To find which of 9 crystals of three elements has an effective hole mass of 1.966 mₑ within 0.060 mₑ, calculations with mBJ in VASP were carried out candidate by candidate. The geometries were taken from an earlier relaxation with r2SCAN. The candidates are listed below together with their minimum direct gap, as determined in earlier calculations.

| candidate | minimum direct gap (eV) |
|---|---|
| Al4As3P (R3m) | 2.819 |
| ZnCO3 (R-3c) | 6.732 |
| AlInSe3 (R-3) | 1.218 |
| Si2CO6 (C2) | 8.877 |
| HfCoBi (half-Heusler) | 1.471 |
| ZnGeAs2 (I-42d) | 1.058 |
| ZnCd4Se5 (I-4m2) | 1.996 |
| Y2Mg3As4 (P-43m) | 2.178 |
| Zr2Pb3O7 (I4/mmm) | 3.105 |

For crystals of three elements, earlier results indicate that the effective hole mass is mostly larger where the minimum direct gap is larger. This was taken into account when the candidates were chosen. The search was begun with HfCoBi, for which 0.361 mₑ was obtained. As the value fell short of the target, ZnCO3, whose minimum direct gap is larger at 6.732 eV, was calculated next and gave 1.971 mₑ. With this, the sought crystal was found after two runs in total.